Here we search among crystals. There are 14 crystals that contain phosphorus to choose from. We want a band gap of 1.840 eV (within 0.070 eV). Each calculation uses VASP 6.6.1 with HSE06+D3(BJ) and covers one candidate. The crystal structures were relaxed beforehand, with PBE. We already know the mean atomic mass for every candidate. Here it is:

```
candidate         mean atomic mass (u)
AlGaIn2AsP3 (Pm)                    62
AlIn5P6 (P3m1)                      66
In5As2P3 (R3m)                      82
In2SbP (P-4m2)                      96
In6SbAsP4 (C2)                      84
K2AgP (Cmcm)                        54
AlIn3As3P (Pm)                      78
Ga6As3P2N (P31m)                    60
InP (WC type)                       73
Al2AsP (R3m)                        40
Al2AsP (P-4m2)                      40
GaIn2P3 (I-4m2)                     65
Al2Ga2P3N (Cm)                      38
Al2SbP (R3m)                        52
```

For crystals that contain phosphorus, past results show a trend. When the mean atomic mass is higher, the band gap is mostly smaller. We let this guide the search.

The first candidate is In6SbAsP4. Its band gap comes out at 0.706 eV. With the result below the target, the search moved to K2AgP, whose mean atomic mass is lower at 54 u, and obtained 1.842 eV. So this is the crystal that matches the target of 1.840 eV. The search ends.